At which strain along [111] under uniaxial stress does the volume per atom of LiInAg2 (Heusler) reach 18.28 Å³, within 0.02 Å³? Calculations with PBE in ABINIT 10.8.3 answer this. The available settings are -1, 0, +1 and +2 %. Runs at other settings are not possible.

The search starts at 0 % with a result of 18.38 Å³. The value is too high, and stretching a crystal usually gives it more volume. The next setting is therefore -1 %, with a result of 18.28 Å³. This is within the tolerance, so the search ends.